Calculations with rev-vdW-DF2 in Quantum ESPRESSO 7.5 are used to find the biaxial strain in the (0001) plane at which the volume per atom of Sc4GeTe7 (P-3m1) comes to 28.581 Å³, within 0.060 Å³. Only the settings -1.6, -0.8, 0, +0.8 and +1.6 % are available for runs.

Starting at 0 %, the calculation gives 29.185 Å³.

It is known that stretching a crystal usually gives it more volume. As the value obtained so far is too high, the search moves to −1.6 %, and the result there is 28.547 Å³. This meets the target of 28.581 Å³ within the tolerance, and no further runs are needed.